Tuning the mean nearest-neighbour distance of C (Ia-3) by biaxial strain in the (110) plane

This search concerned the biaxial strain in the (110) plane needed for C (Ia-3) to reach a mean nearest-neighbour distance of 1.4614 Å, within 0.0007 Å. The mean nearest-neighbour distance was calculated with SevenNet-l3i5+D3(BJ), using SevenNet 0.13.0. Runs were possible at -2.4, -1.2, 0, +1.2 and +2.4 % and at no intermediate or further settings.

Starting at +1.2 %, the first result was 1.4569 Å. At this stage the result was too low. It is known that stretching a crystal usually moves its atoms apart, so the search moved to +2.4 %. There the value was 1.4616 Å. The search was therefore finished, having reached 1.4614 Å within the tolerance. Between the runs, an interpolation gave about +2.35 % as the setting for exactly 1.4614 Å.